Which of 10 single layers has a work function of 4.898 eV, within 0.050 eV? We calculate the work function with r2SCAN in GPAW 26.7.0, one candidate at a time.

From earlier calculations, the candidates have the following values of mean nearest-neighbour distance.

| candidate | mean nearest-neighbour distance (Å) |
|---|---|
| TiNbMoS6 | 2.42 |
| TiSe2 | 2.56 |
| TaMoSe4 | 2.56 |
| HfTaSe2S2 | 2.53 |
| ZrTe2 | 2.91 |
| Nb2PdTe6 | 2.72 |
| Ti2MoS6 | 2.41 |
| TaMoTe4 | 2.75 |
| In2Te3 | 2.93 |
| TaMoS4 | 2.43 |

Earlier results for single layers show that those with a larger mean nearest-neighbour distance mostly have a smaller work function. We use this to guide the choice of the next candidate. First, we calculate Ti2MoS6. The result is 6.105 eV. Since the result is above the target, we look for a larger mean nearest-neighbour distance. ZrTe2, at 2.91 Å, gives 4.933 eV. Since this is close enough to 4.898 eV, we have found the crystal and stop here after two runs.